The question here is at which biaxial strain in the (001) plane the volume per atom of Sr2TiNbO6 (P4/mmm) reaches 12.708 Å³, within 0.010 Å³. Calculations with PBEsol in VASP answer it. Keep in mind that we can only run the calculations at 0, +0.5, +1 and +1.5 %, so the answer has to be one of those settings.

Starting at 0 %, the value is 12.434 Å³.

The current result is too low, and stretching a crystal usually gives it more volume. Putting those two together, the next setting to try was +1 %. It gave 12.619 Å³.

Drawing a straight line through the last two results puts the target at roughly +1.48 %. The closest setting I could use is +1.5 %, and it gives 12.714 Å³.

This is close enough to the target of 12.708 Å³, and the search ends after three runs.